The task is to find a crystal with a band gap of 0.77 eV, within 0.10 eV, among 9 crystals that contain tin. Each candidate is calculated separately with LDA in GPAW. The structures used here come from an earlier relaxation with PBEsol. We know the mean atomic mass of all candidates beforehand. It is given in the table.

```
candidate,structure,mean atomic mass (u)
Si2GeSnO8,C2/m,31
NiPdSn2,P2_1/m,101
Li8GeSnO8,Amm2,21
BeSnS2,P-4m2,48
Ga2Sn,P6_3/mmc,86
HfGeSn2O8,Pmmm,51
CdSnO3,Pnma,56
SnSb2O6,P-31m,51
SiSn,P1,73
```

Among crystals that contain tin, a higher mean atomic mass has in earlier results mostly gone together with a smaller band gap. The search draws on this tendency.

1. For SiSn, the first candidate, the calculation yields 0.00 eV.
2. The next candidate, CdSnO3, has a lower mean atomic mass of 56 u, since the last result was too low. It gives 0.82 eV.

The tolerance is satisfied. The search ends with this crystal.